How to pick, from crystals of space group P4/mmm, a crystal with a chosen band gap

Our question: among 9 crystals of space group P4/mmm, which one has a band gap of 1.428 eV, to within 0.100 eV? Each candidate is calculated separately with mTASK in VASP. The structures used here were relaxed beforehand with r2SCAN, another method. We already have the mean atomic mass for all the candidates, as listed here.

```
candidate  mean atomic mass (u)
CaMg2BiN                  62.34
SrCaRu2O6                 42.58
CaMg2PN                   26.73
CdHgS2                    94.28
CaMg2SbN                  44.89
SrCaZr2O6                 40.61
CaMg2AsN                  35.52
NbAl3Mo4                  69.71
SrCaSn2O6                 46.11
```

Earlier results tell us something helpful about crystals of space group P4/mmm: those with a higher mean atomic mass mostly have a smaller band gap. We let this guide the search.

To begin, we take CaMg2PN, which gives 1.718 eV. To bring the value down toward the target, we try CaMg2AsN, with a higher mean atomic mass of 35.52 u. The result is 1.442 eV. This is within the tolerance of the target, so this crystal is the one we were looking for.